## Finding the biaxial strain in the (100) plane that gives Ni3PdSi3Ge (Pm) the wanted density

Our question is this: which biaxial strain in the (100) plane brings the density of Ni3PdSi3Ge (Pm) to 7.19 g/cm³, to within 0.01 g/cm³? To find out, we run calculations with PBEsol in VASP. We can only run the calculations at the following settings: -2.25, -1.5, -0.75 and 0 %. Values in between are not available.

We start at 0 % and get 7.09 g/cm³. Our result is too low, so we need to move the setting. We know that stretching a crystal usually lowers its density. That points us to −1.5 %, which gives 7.20 g/cm³. This result is within the tolerance, and we are done after two runs.